AlGaCdS4 (I-4), minimum direct gap. Want 2.13 eV, within 0.01 eV. Will scan biaxial strain in the (110) plane. rev-vdW-DF2 calculations in CP2K. The available settings are -3, -2, -1 and 0 %. Nothing in between can be run.

First run at 0 %: 2.27 eV. Too high at the first run, which sat at the edge of the settings. So we can only go one way. The next run uses -1 %. Result: 2.25 eV. Closer, still short. Further to -2 %. Result: 2.21 eV. Right direction, not far enough. Next: -3 %. It gives 2.14 eV. This is within the tolerance of the target. The search ends.